**Adjusting the biaxial strain in its plane to set the band gap of HfSeS (single layer)**

We sought the biaxial strain in its plane at which the band gap of HfSeS (single layer) reaches 1.262 eV, within 0.020 eV, using r2SCAN calculations in VASP 6.6.1. Runs can be carried out only at -1, 0, +1 and +2 %, with no intermediate settings.

The first run, at +2 %, gives 1.392 eV. With the first run placed at one end of the range of settings and its result too high, all remaining candidates lie on a single side. Among them, 0 % comes next, and it gives 1.149 eV. A straight line through the last two runs reaches the target at about +0.9 %. The nearest available setting is +1 %, which gives 1.274 eV. The result lies close enough to 1.262 eV to fall within the tolerance, and no further runs are needed.